Dependence of the lattice parameter b of In4Te2SeS (single layer) on share of In replaced by Ga

At what share of In replaced by Ga does the lattice parameter b of In4Te2SeS (single layer) come to 6.95 Å, within 0.02 Å? Calculations with PBE in GPAW answer this. The runs are restricted to 0, 25, 50, 75 and 100 %.

Run one, at 75 %, gives 6.89 Å. The result falls short of the target, and a single run fixes no direction, so a trial at 25 % is made, giving 7.10 Å. A straight line through the last two runs reaches the target at about 61 %, and the nearest available setting, 50 %, gives 6.99 Å. The target of 6.95 Å falls between the results of the neighbouring settings 50 % and 75 %, and the search ends without a setting that meets it. Linear interpolation suggests about 60 %. Of the two, 50 % is closer, with 6.99 Å.